At which strain along [100] under uniaxial stress does the volume per atom of Sr2TiNbO6 (I4/m) reach 12.432 Å³, within 0.010 Å³? Calculations with r2SCAN in VASP 6.6.1 answer this. Calculations are available only at the following settings: -2, -1, 0, +1 and +2 %.

We begin at 0 % and obtain 12.556 Å³.

The value so far is too high. Since stretching a crystal usually gives it more volume, the next setting lies on the side that corrects this, and it is -1 %. It gives 12.495 Å³.

A linear estimate from the last two runs places the target near -2.0 %. We take the nearest available setting, -2 %, and obtain 12.434 Å³.

The result meets the target of 12.432 Å³ within the tolerance, which ends the search after three runs.